### Adjustment of the basal-plane Drude plasma energy of W (bcc) by biaxial strain in the (001) plane

This entry records the search for the biaxial strain in the (001) plane at which the basal-plane Drude plasma energy of W (bcc) reaches 8.451 eV, within 0.050 eV. Each run is a PBEsol calculation performed in the unnamed plane-wave code. Calculations are available only at the following settings: -3, -1.5, +1.5 and +3 %.

The search begins at +3 %, where the result is 7.340 eV. At the extreme setting used first, the value was too low. This leaves only the settings on one side to be tried. The run at -1.5 % gives 8.081 eV. A linear estimate based on the last two results places the target near -3.7 %. The closest setting that can be used is -3 %, and it yields 8.432 eV. The result is within the tolerance, so no further run is needed. In total, three runs were made.